The aim is a minimum direct gap of 1.212 eV for Al2AsP (P-4m2), within 0.020 eV, and the setting to vary is the strain along [001] under uniaxial stress. Each run is a PBE+D3(BJ) calculation in VASP 6.6.1. Keep in mind that the only settings I am able to compute are -3, -1.5, 0, +1.5 and +3 %.

I begin at 0 %, which gives 1.435 eV.

That is too high, and a single run does not tell me which way to go, so I try -3 % next. This gives 1.206 eV.

This is near enough to 1.212 eV, and the search is finished.